**Screening of crystals that contain scandium for a target formation energy**

The task is to find, among 10 crystals that contain scandium, one with a formation energy of -3.2136 eV/atom within 0.1000 eV/atom. Candidates are calculated one by one with r2SCAN in the unnamed plane-wave code. Earlier calculations give the volume per atom of each candidate:

\begin{tabular}{lr}
\hline
candidate & volume per atom (Å³) \\
\hline
YScSn (I4/mmm) & 26.59 \\
YScAsTe (Cm) & 25.03 \\
ScRuBi2O6 (P4/mmm) & 12.74 \\
ScIn3N4 (P-43m) & 15.30 \\
KScTi2O6 (P4/mmm) & 11.26 \\
ScPO4 (I-4) & 21.68 \\
ScAlO3 (cubic perovskite) & 9.40 \\
LuSc3S4 (Pm-3m) & 18.14 \\
Sc2O3 (R-3c) & 11.68 \\
ScNbInC (P6\_3mc) & 16.82 \\
\hline
\end{tabular}

Among crystals that contain scandium, a larger volume per atom has mostly gone with a higher formation energy in earlier results, and the search uses this as a guide. The calculation for YScAsTe comes first and yields -1.6385 eV/atom. To lower the result, a crystal with a smaller volume per atom is taken: ScNbInC (16.82 Å³). Its result is -0.6939 eV/atom. Against the rule of thumb, ScNbInC moved the result away from the target. The volume per atom alone does not decide the outcome. To lower the result, a crystal with a smaller volume per atom is taken: ScAlO3 (9.40 Å³). Its result is -3.1531 eV/atom. Its result meets the target of -3.2136 eV/atom within the tolerance, and the search among the crystals ends.